## Screening of films with (001) faces for electron affinity

The objective is to find, among 9 films with (001) faces, a crystal whose electron affinity is 3.36 eV within 0.07 eV. Each candidate is calculated separately with r2SCAN in VASP. The crystal structures used here had previously been relaxed with PBE.

The table below lists the band gap of each candidate, as known from earlier calculations.

```
candidate     crystal structure    film  band gap (eV)
Ta3N5(001)                 Cmcm  15.5 Å           1.55
ScNbO4(001)              I4_1/a   5.3 Å           4.12
MgO(001)                  Pm-3n   6.6 Å           0.79
ScAlO3(001)                Pnma   9.9 Å           4.04
VO2(001)                 rutile   4.3 Å           0.22
ZnO(001)              rock salt  13.0 Å           1.23
MgS(001)              rock salt   7.8 Å           3.39
SnF2(001)              P4_12_12  10.6 Å           3.55
La4Y2O9(001)               C2/m   8.8 Å           3.98
```

Within films with (001) faces, earlier results show a smaller electron affinity for most of those with a larger band gap. This serves as a guide in choosing among the candidates. The initial candidate is La4Y2O9(001), which gives 1.14 eV. With the result too low, a candidate with a smaller band gap is selected, namely MgO(001) at 0.79 eV. It yields 3.50 eV. A straight line through the last two results puts the target at a band gap of about 0.98 eV. Of the remaining candidates, ZnO(001) comes nearest (1.23 eV), and it gives 4.16 eV. Contrary to the rule of thumb, the result for ZnO(001) is further from the target than before. This shows that the band gap is not all that matters, and the search goes on. With the result too high, a candidate with a larger band gap is selected, namely Ta3N5(001) at 1.55 eV. It yields 3.40 eV. This is the crystal that was sought, and the search ends.